Calculations in GPAW 26.7.0 with PBE give the ionisation energy of one candidate at a time. The search covers 9 films that contain silicon. The target is 5.3 eV, within 0.1 eV. The geometry was not relaxed here. That step used LDA beforehand.

We start from earlier calculations. They give the following band gap for the candidates.

```
candidate         crystal structure                    film  band gap (eV)
HfSiO4(010)                    Cmmm                  12.9 Å            1.7
Si3N4(0001)                       –   7 Å, N at the surface            1.9
Si15P2N18(0001)                   –   7 Å, P at the surface            1.5
Si2N2O(010)                  Cmc2_1                  11.0 Å            3.3
Si15Sb2N18(0001)                  –  7 Å, Sb at the surface            1.6
SiO2(001)                  P4_12_12                   8.5 Å            3.9
Si15As2N18(0001)                  –  7 Å, As at the surface            1.2
Si3GeSnC3(11-20)               P3m1                   6.7 Å            0.4
SiSn(100)                      Pmma        16.6 Å, H-capped            0.6
```

For films that contain silicon, earlier results help. When the band gap is larger, the ionisation energy is mostly higher as well. The choice follows this trend.

Candidate one is SiSn(100). Its calculated ionisation energy is 4.4 eV.

Below target, so the search turns to a larger band gap. Si15P2N18(0001) has 1.5 eV and gives 5.8 eV.

A straight line through the last two results puts the target at a band gap of about 1.2 eV. Of those left, Si15As2N18(0001) comes nearest, at 1.2 eV. It gives 5.3 eV.

The result matches 5.3 eV within the tolerance. The search among the crystals stops here.